Matching a target uniaxial stress in CaH12Br2O6 (P321) through the strain along [0001] under uniaxial stress

To find the strain along [0001] under uniaxial stress at which the uniaxial stress of CaH12Br2O6 (P321) comes to 0.143 GPa (within 0.030 GPa), I ran vdW-DF-cx calculations in SIESTA. The available runs are at -1, -0.5, +0.5 and +1 %, and computing at any other setting was not possible.

I began at -1 % and got -0.336 GPa. Here the physics helps: more stretching needs more tensile stress. With the current value too low, the search moves to -0.5 %, giving -0.169 GPa. Linearly, the last two runs point to about +0.43 %. I used +0.5 %, the nearest setting, and got 0.152 GPa. Close enough: the result is within tolerance, and three runs were needed in total.